At what biaxial strain in the (0001) plane does CuPt (R-3m) have a density of 16.224 g/cm³, to within 0.020 g/cm³? I find out with calculations in UPET 0.3.1, using PET-OMAD-S. The available settings are limited to -1, -0.5, 0, +0.5 and +1 %. No other settings can be run.

I start at 0 % and obtain 16.051 g/cm³. I next try -1 %, because the current value is too low and stretching a crystal usually lowers its density. The run gives 16.238 g/cm³. The result falls inside the tolerance, and I stop the search at this point. Exactly 16.224 g/cm³ would, by interpolation between the runs, lie at about -0.925 %.